### Hf2MoN3 (P-3m1): volume per atom against biaxial strain in the (0001) plane

At which biaxial strain in the (0001) plane does the volume per atom of Hf2MoN3 (P-3m1) reach 11.05 Å³, within 0.02 Å³? Calculations with PET-OMAD-S in UPET 0.3.1 answer this. The settings available for runs are -1.2, 0, +1.2 and +2.4 %, and no others.

We start at 0 %. The result is 10.90 Å³. The value so far is too low. We know that stretching a crystal usually gives it more volume. This points to +2.4 % as the next setting. It gives 11.21 Å³. A straight line through the two latest points suggests +1.2 %. Running at +1.2 %, as close as the settings allow, gives 11.06 Å³. This is close enough to the target of 11.05 Å³. The search is complete.